# Adjustment of strain along [001] under uniaxial stress to reach the required transverse strain of Si2GeO6 (C2)

For Si2GeO6 (C2), the strain along [001] under uniaxial stress was sought at which the transverse strain equalled 0.371 % to within 0.040 %. All runs used PBEsol in GPAW. Only the settings -1.6, -0.8, +0.8 and +1.6 % were available for runs.

The first run, at −0.8 %, gave 0.188 %. The last result was too low. The next setting, −1.6 %, was chosen on the side indicated by the fact that a crystal that is stretched in one direction usually shrinks across it. It gave 0.393 %.

That value lay within the tolerance, and the search was closed. Interpolated between the runs, exactly 0.371 % would have been reached at about −1.514 %.